ScGe2SbTe5 (P3m1): finding the pressure that gives the wanted mean nearest-neighbour distance

Target: a mean nearest-neighbour distance of 2.895 Å for ScGe2SbTe5 (P3m1), within 0.002 Å. To get there, the pressure is changed and each run is calculated in VASP with r2SCAN+rVV10. Calculations are limited to 0, 1, 2 and 3 GPa.

The first setting tried is 1 GPa, which gives 2.907 Å. Current value too high. As pressure usually brings the atoms closer together, 2 GPa is the setting to try now. It gives 2.894 Å. This meets the target of 2.895 Å. Search ends.